Goal: a change in volume per atom of -4.1 % for K2TeBrF6 (Fm-3m), within 0.4 %, set by pressure. All runs are PBEsol calculations in SIESTA 5.4.2. Runs are possible only at 1, 2, 3 and 4 GPa.

The first run, at 2 GPa, gives -7.5 %. The first value was too low. A run at 1 GPa, made to find the direction, gives -4.3 %. This is close enough to -4.1 %. The search is complete.